The question addressed here is which of 11 crystals of two elements has a minimum direct gap of 1.97 eV, within 0.20 eV. The minimum direct gap is calculated for one candidate at a time with LDA in ABINIT 10.8.3. The calculations rest on crystal structures obtained beforehand by relaxation with r2SCAN.

The table below gives the mean atomic mass, known in advance, for every candidate.

| candidate | structure | mean atomic mass (u) |
|---|---|---|
| GeO2 | P6_222 | 34.88 |
| SiO2 | P3_121 | 20.03 |
| PbTe | rock salt | 167.40 |
| ZrO2 | P4_2/nmc | 41.07 |
| SiO2 | rutile | 20.03 |
| BiF3 | Fm-3m | 66.49 |
| SiGe | Pmm2 | 50.36 |
| ZrO2 | I4_1/amd | 41.07 |
| NaN3 | R-3m | 16.25 |
| BaO | P6_3/mmc | 76.66 |
| BN | zinc blende | 12.41 |

For crystals of two elements, the minimum direct gap has been found in most cases to decrease as the mean atomic mass increases, which informs the selection of the next candidate. Starting with ZrO2 (P4_2/nmc), the calculated minimum direct gap amounts to 4.08 eV. The value lies above the target. The next candidate is therefore BaO, with a higher mean atomic mass of 76.66 u, and its calculation yields 2.05 eV. With this value the search is complete, as this crystal meets the requirement.